Calculations with PET-OMAD-S in UPET are used to find at which biaxial strain in the (10-10) plane the volume per atom of AlInO3 (P6_3/mmc) comes to 11.16 Å³, within 0.02 Å³. Runs could be performed at -1, 0, +1 and +2 % and at no other settings.

The first run, at 0 %, gives 10.94 Å³. The value so far was too low. Since stretching a crystal usually gives it more volume, the next run moved to +2 %, which gave 11.17 Å³.

That result is within the tolerance, and no further runs were needed. An interpolation between the runs puts exactly 11.16 Å³ at about +1.91 %.